We wish to identify which of 12 crystals that contain carbon comes within 0.02 Å of a mean nearest-neighbour distance of 2.18 Å. Each candidate is calculated separately in VASP 6.6.1 with rev-vdW-DF2.

We already know the mean atomic mass of all candidates. It is listed below.

```json
[
  {"candidate": "NaAgB2C2", "structure": "P-3m1", "mean atomic mass (u)": 29.4},
  {"candidate": "Si2GeC2", "structure": "Imm2", "mean atomic mass (u)": 30.6},
  {"candidate": "GeSn6C5", "structure": "P3m1", "mean atomic mass (u)": 70.4},
  {"candidate": "HfPbSeC", "structure": "P3m1", "mean atomic mass (u)": 119.2},
  {"candidate": "NbSnPbC", "structure": "P3m1", "mean atomic mass (u)": 107.7},
  {"candidate": "SiGe8C7", "structure": "P3m1", "mean atomic mass (u)": 43.3},
  {"candidate": "TaSi6Ge2C5", "structure": "R3m", "mean atomic mass (u)": 39.6},
  {"candidate": "GePb8C7", "structure": "P3m1", "mean atomic mass (u)": 113.4},
  {"candidate": "GeSiC2", "structure": "P-3m1", "mean atomic mass (u)": 31.2},
  {"candidate": "Nb2C", "structure": "CdI2 type", "mean atomic mass (u)": 65.9},
  {"candidate": "TaSi4Ge2C3", "structure": "R3m", "mean atomic mass (u)": 47.5},
  {"candidate": "CO2", "structure": "P4_2/mnm", "mean atomic mass (u)": 14.7}
]
```

To choose among the candidates, we can draw on earlier results for crystals that contain carbon. In these, crystals with a higher mean atomic mass mostly have a larger mean nearest-neighbour distance.

A first calculation is made for GePb8C7. The result is 2.34 Å.

We are above the target, so we look for a lower mean atomic mass. The choice falls on NbSnPbC, with 107.7 u, which gives 2.44 Å.

Contrary to the rule of thumb, NbSnPbC moves the result away from the target. We should keep in mind that other factors besides the mean atomic mass play a part. Since the value is too high, the next candidate should have a lower mean atomic mass. We take GeSn6C5 (70.4 u) and find 2.24 Å.

If we draw a straight line through the last two results, we expect the target near a mean atomic mass of 59.2 u. The closest remaining crystal is Nb2C (65.9 u), which yields 2.19 Å.

Since the value lies within the tolerance, this is the crystal we set out to find. In total the search required four runs.